A target electron affinity among films with (001) faces

We look for a crystal with an electron affinity of 3.423 eV, give or take 0.100 eV, among 12 films with (001) faces. Each candidate is calculated in turn with LDA in Quantum ESPRESSO. The crystal structures had been relaxed with PBEsol before these calculations. Earlier calculations provide the band gap of every candidate, as summarized in the following table.

```
candidate         crystal structure                    film  band gap (eV)
CsSbO2(001)                    C2/c                   9.4 Å           2.34
Ba2ICl3(001)                      –   9 Å, I at the surface           4.13
SnO2(001)                         –  8 Å, Sn at the surface           0.51
Zn3Hg2F10(001)                    –  8 Å, Hg at the surface           2.12
Zr3Hf3Se4O8(001)                  –  8 Å, Se at the surface           1.45
BaCl2(001)                        –  9 Å, Cl at the surface           5.14
Mg2Zn3F10(001)                    –  8 Å, Mg at the surface           4.07
RbTcO4(001)                  I4_1/a                  13.1 Å           3.54
AlInSi2O7(001)                    –  9 Å, In at the surface           2.07
PtI2(001)                    P2_1/c                  13.4 Å           0.58
ZnF2(001)                         –  8 Å, Zn at the surface           3.43
Cu4Au2S3(001)                     –  8 Å, Au at the surface           0.81
```

In films with (001) faces, as earlier results show, the electron affinity mostly decreases as the band gap becomes larger. This served as our guide in the search.

Our first candidate, ZnF2(001), gives an electron affinity of 4.488 eV.

To bring the value down, we take BaCl2(001), which has a larger band gap (5.14 eV). This gives 1.919 eV.

A straight-line estimate through the latest two results gives a band gap of about 4.14 eV. Of the candidates not yet calculated, Ba2ICl3(001) lies nearest, at 4.13 eV, and yields 2.512 eV.

To bring the value up, we take RbTcO4(001), which has a smaller band gap (3.54 eV). This gives 4.246 eV.

A linear estimate from the last two results gives a band gap of about 3.82 eV. The closest remaining candidate is Mg2Zn3F10(001), at 4.07 eV. It gives 3.424 eV.

This is within the tolerance of the target value, so this crystal is the one we wanted and no further candidates need to be checked.